Dependence of the lattice parameter c of NbB2 (P6/mmm) on share of B replaced by Al

For NbB2 (P6/mmm), the share of B replaced by Al is sought at which the lattice parameter c equals 3.345 Å within 0.001 Å. All runs use r2SCAN in the unnamed code. Calculations are available only at the following settings: 0, 2.78, 6.25 and 12.5 %.

The search begins at 6.25 %, with a result of 3.335 Å. This is too low. A single run does not show which way to go, so a second run is made at 0 %. It gives 3.323 Å. A straight line through the last two runs reaches the target at about 11.5 %. The nearest available setting is 12.5 %, which gives 3.345 Å. With that, the result lies within the tolerance, and the search stops after three runs.